Calculations with revPBE, run in GPAW 26.7.0, are made one candidate at a time to find which of 9 crystals of two elements reaches an effective hole mass of 2.744 mₑ, within 0.100 mₑ. The structures used here come from an earlier relaxation with PBE.

The band gap of each candidate is known from earlier calculations and is listed below.

| candidate | structure | band gap (eV) |
|---|---|---|
| Cs2Te3 | Cmc2_1 | 0.564 |
| GeC7 | P-43m | 2.475 |
| RhF3 | R-3c | 0.793 |
| SiC7 | P-43m | 2.737 |
| In2Te5 | I4/m | 1.104 |
| CdS | P6_3mc | 1.187 |
| SnC7 | P-43m | 1.490 |
| Cs2Se3 | Cmc2_1 | 0.839 |
| B2Te5 | I4/m | 0.896 |

For crystals of two elements, earlier results suggest that the band gap and the effective hole mass tend to move in opposite directions. Candidates with a larger band gap are therefore expected to have a smaller effective hole mass.

Calculating SiC7 first gives an effective hole mass of 0.407 mₑ.

The value falls short of the target, so the next choice is In2Te5, whose band gap is smaller at 1.104 eV. Its result is 0.481 mₑ.

Since the value is too low, we turn to RhF3, with a smaller band gap of 0.793 eV. The result is 2.752 mₑ.

This is the crystal that was sought, and no further candidates need to be checked.